Among 13 crystals of space group P3m1 that contain antimony, we look for one whose elastic constant C11 is 169 GPa, to within 5 GPa. Each candidate is calculated separately with PBE, using VASP.

The following table gives the volume per atom for each candidate, as obtained in earlier calculations.

| candidate | volume per atom (Å³) |
|---|---|
| Al2SbAs | 26.80 |
| Al2GaSb3 | 30.17 |
| YGaSb2 | 36.21 |
| Al3SbP2 | 23.71 |
| Ga2InSbP2 | 25.66 |
| Pb2SbCl | 37.74 |
| K2Pb2SbP | 36.12 |
| In2SbAs | 33.03 |
| K2Sn2SbP | 34.09 |
| AlGaSbAs | 26.84 |
| AlInSbP | 27.95 |
| AlGa2SbN2 | 16.89 |
| K2Mg2SbP | 35.64 |

Among crystals of space group P3m1 that contain antimony, a larger volume per atom has mostly gone together with a lower elastic constant C11 in earlier results. This helps us decide which candidate to try next.

For Al2GaSb3, the first crystal we calculate, the elastic constant C11 is 91 GPa. That lies below the target, so we look for a smaller volume per atom. The choice is Al3SbP2, whose volume per atom is 23.71 Å³, and the result is 125 GPa. This is too low, so we turn to a crystal with a smaller volume per atom: AlGa2SbN2, whose volume per atom is 16.89 Å³. It gives 182 GPa. At this point the search has found no crystal that fits. The wanted volume per atom should lie between 16.89 Å³ and 23.71 Å³, as the results and the guiding rule indicate, and no candidate left to try lies in that range. Across three runs, the closest value was 182 GPa, for AlGa2SbN2.